For CuAu (P4/mmm), the pressure is adjusted until the density comes to 15.07 g/cm³, within 0.05 g/cm³. The density is calculated with PBE in CP2K. Runs are available only at 0, 3, 6, 9 and 12 GPa.

At 0 GPa, the first run gives 14.42 g/cm³. The last result was too low. The next setting was chosen on the side indicated by a known effect. That effect is that pressure raises the density. With 3 GPa, the value is 14.71 g/cm³. A linear estimate from the last two runs puts the target near 6.7 GPa. The closest setting is 6 GPa, which gives 14.97 g/cm³.

The direction was right, and the step was too small. At 12 GPa, further on, the result is 15.44 g/cm³. The target falls between the values at 6 GPa and 12 GPa. A run at 9 GPa gives 15.21 g/cm³. No available setting reaches 15.07 g/cm³ within the tolerance. The bracketing neighbours are 6 GPa and 9 GPa. The closest result is 14.97 g/cm³, from 6 GPa. A straight line through both results crosses the target at roughly 7.2 GPa.